One candidate at a time, the ionisation energy of 11 films with (100) faces that contain germanium is calculated with HSE06@PBE in GPAW until one lies within 0.200 eV of 4.576 eV. Structures used here come from an earlier relaxation with r2SCAN.

For each candidate, the band gap is already known from earlier calculations:

```
candidate,crystal structure,film,band gap (eV)
Li2GeO3(100),Cmc2_1,4.8 Å,5.5
GeO2(100),Pbcn,8.6 Å,3.6
SiGe3(100),C2/m,"19.5 Å, H-capped",1.3
SiGeO4(100),Cmmm,15.2 Å,4.8
ZrGeO4(100),Cmmm,13.1 Å,2.8
GeSnO4(100),I-4m2,3.9 Å,4.0
SiGe4(100),C2/m,"11.5 Å, H-capped",1.6
SiGe2(100),Imma,"5.9 Å, H-capped",2.2
Li2GePbS4(100),I-42m,13.0 Å,2.8
Si2Ge(100),Imm2,"7.8 Å, H-capped",1.9
GeSiC2(100),P-4m2,"11.0 Å, H-capped",2.8
```

Among films with (100) faces that contain germanium, a larger band gap has mostly gone with a higher ionisation energy in earlier results. The choice of candidates follows this trend.

The search opens with Li2GePbS4(100), which gives 6.801 eV. With the result too high, SiGe3(100) is chosen for its smaller band gap of 1.3 eV. It yields 4.674 eV. Its value matches the target of 4.576 eV within the tolerance, so the search ends here.